A screen of crystals of space group P2/m for a chosen mean nearest-neighbour distance

Among 12 crystals of space group P2/m, we look for a mean nearest-neighbour distance of 1.92 Å, give or take 0.02 Å. The candidates are calculated one after another using vdW-DF-C09 in SIESTA.

Here are the candidates together with their known mean atomic mass.

```
candidate      mean atomic mass (u)
TaPt2SnSe8                      110
BaZrAl4Si2Ge2                    54
TaPt2SnTe8                      143
ScAgBr4                          79
NiPdTe4                         113
NbInP2I2                         87
ZrSnSe4                          88
NbInP2Br2                        72
Bi4Se3S3                        117
YScIn2N4                         52
ScInCu2O4                        44
ZrHfSe4                          98
```

Earlier results for crystals of space group P2/m show that those with a higher mean atomic mass mostly have a larger mean nearest-neighbour distance. We use this to guide the choice.

1. We start with ZrSnSe4, whose mean nearest-neighbour distance comes out as 2.71 Å.
2. Since the result is above the target, we pick a crystal with a lower mean atomic mass, namely ScInCu2O4 (44 u). It gives 1.91 Å.

That matches the target of 1.92 Å, so this is the crystal we were looking for, found after two runs.